### Biaxial strain in the (010) plane required for a given density in Ba2ZnBi2 (Ibam)

Calculations (PBE, Quantum ESPRESSO) are used to find at which biaxial strain in the (010) plane the density of Ba2ZnBi2 (Ibam) equals 6.366 g/cm³, to within 0.030 g/cm³. Calculations can be carried out at -3, -1.5, 0, +1.5 and +3 % and at no other settings.

A first run at 0 % gives 6.530 g/cm³.

Because stretching a crystal usually lowers its density, and the value obtained so far is too high, the search was moved to +3 %. This run gave 6.228 g/cm³.

A straight line through the last two runs reaches the target at about +1.6 %. The nearest available setting, +1.5 %, gives 6.378 g/cm³.

Result accepted: +1.5 % gives 6.378 g/cm³, after three runs in all.